The task is to tune the pressure for Li2TaNbO6 (R-3) until its minimum direct gap is 2.88 eV, give or take 0.01 eV. Each run is a PBEsol calculation in SIESTA. These calculations start from structures relaxed with PBE. Runs are possible only at 0, 3, 6, 9 and 12 GPa.

We start at 0 GPa. The result is 2.84 eV.

As the first run was made at an end of the range and fell short, there is just one direction left to explore. Trying 6 GPa gives 2.92 eV.

A straight line through the last two runs reaches the target at about 3.0 GPa. The nearest available setting is 3 GPa. It gives 2.88 eV.

This meets the target of 2.88 eV. The search took three runs.

The table lists all runs described above, in the order they were made.

\begin{tabular}{lr}
\hline
pressure (GPa) & minimum direct gap (eV) \\
\hline
0 & 2.84 \\
6 & 2.92 \\
3 & 2.88 \\
\hline
\end{tabular}